We want to find the biaxial strain in the plane normal to [001] at which WC (P-6m2) has a shortest interatomic distance of 2.160 Å, give or take 0.004 Å. To find it, we run r2SCAN calculations in the unnamed code. The available settings are limited to -4.18, -2.47, -2.07, -1.94, -1.64, -1.5, -0.91, 0, +0.18, +0.79, +2.15, +2.36, +3.71, +3.91 and +4.29 %.

Our first try is at 0 %, which gives 2.200 Å. Our current value is too high, and stretching a crystal usually moves its atoms apart. The search therefore moves to -2.47 %, which gives 2.177 Å. A straight line through the last two runs reaches the target at about -4.30 %. The nearest setting available is -4.18 %, which gives 2.162 Å. That is within the tolerance, so the search ends here.

To close this part, the table below shows each of the runs in turn, in the order they were made.

```
strain (%)  shortest distance (Å)
0                           2.200
-2.47                       2.177
-4.18                       2.162
```